The biaxial strain in the (0001) plane at which the density of ZnCdSeS (P3m1) reaches 4.90 g/cm³, within 0.01 g/cm³, was sought by calculations at the PBE level with VASP. The accessible settings are restricted to -1, 0, +1 and +2 %, and no runs are possible at any other value.

At 0 %, a value of 4.84 g/cm³ was obtained in the first run.
So far the result is too low. It is known that stretching a crystal usually lowers its density. Accordingly, −1 % is chosen as the next setting, and 4.90 g/cm³ is obtained.
The target is reached at −1 %, with 4.90 g/cm³. The search was thus completed after two runs.